## Screening of crystals of space group P-3m1 by shear modulus

The aim was to find which of 11 crystals of space group P-3m1 had a shear modulus of 70.1 GPa, within 3.0 GPa. The shear modulus was calculated with SevenNet-0 in SevenNet for one candidate at a time.

For each candidate, the mean nearest-neighbour distance obtained in earlier calculations is listed in the table that follows.

| candidate | mean nearest-neighbour distance (Å) |
|---|---|
| Ce2YO3 | 2.45 |
| Al6Co2Ni | 2.42 |
| Ba2GeTe3 | 3.32 |
| CoNiP2 | 2.28 |
| TiNb2O6 | 2.13 |
| NiPdSn2 | 2.65 |
| Ba2CaHf3O9 | 2.25 |
| VMo2N3 | 2.13 |
| CrWMo2N4 | 2.14 |
| LuYO3 | 2.25 |
| Hf2NbCN2 | 2.27 |

Earlier results for crystals of space group P-3m1 showed that those with a larger mean nearest-neighbour distance mostly had a lower shear modulus, and this guided the choice of candidates.

The first calculation, for Ce2YO3, yielded 60.6 GPa. To raise the result, a candidate with a smaller mean nearest-neighbour distance was selected, namely CoNiP2 (2.28 Å). It gave 37.5 GPa. For CoNiP2, the result moved in the wrong direction, so the mean nearest-neighbour distance alone did not determine the outcome. As the value fell short of the target, the next candidate was TiNb2O6, whose mean nearest-neighbour distance was smaller at 2.13 Å. The result was 69.3 GPa. This crystal matched the target of 70.1 GPa, and the search ended after three runs.